In this exercise we look for the share of Ru replaced by Pt at which PdRuSi (P-62m) has a formation energy of -0.41 eV/atom, within 0.02 eV/atom. The calculations are done with PBEsol in GPAW. In this exercise the calculations can be carried out only at the settings 0, 33.3, 66.7 and 100 %, so the answer must be chosen from among these values.

At 33.3 %, the starting point, the result is -0.54 eV/atom.
The value is below the target. Since one run alone does not show the direction, we try 66.7 % next and obtain -0.65 eV/atom.
We went the wrong way, so we now calculate at 0 %, on the opposite side, and get -0.42 eV/atom.
The result is within the tolerance of the target, so we stop here, having made three runs.